Finding the biaxial strain in the (001) plane that gives ZrNbCN (P4/mmm) a desired density

Suppose we need the density of ZrNbCN (P4/mmm) to be 7.338 g/cm³, within 0.020 g/cm³. Calculations with PBEsol in VASP tell us which biaxial strain in the (001) plane achieves this. Calculations are available only at the following settings: 0, +1.2, +2.4 and +3.6 %.

At 0 %, the first run gives 7.633 g/cm³.
With the result too high, we can rely on a simple physical fact: stretching a crystal usually lowers its density. The setting that this suggests next is +1.2 %, and it gives 7.481 g/cm³.
From a linear estimate based on the last two runs, the target should be reached near +2.3 %. The closest setting we can use is +2.4 %, and it yields 7.335 g/cm³.
This is within the tolerance, so +2.4 %, with 7.335 g/cm³, answers the question after three runs.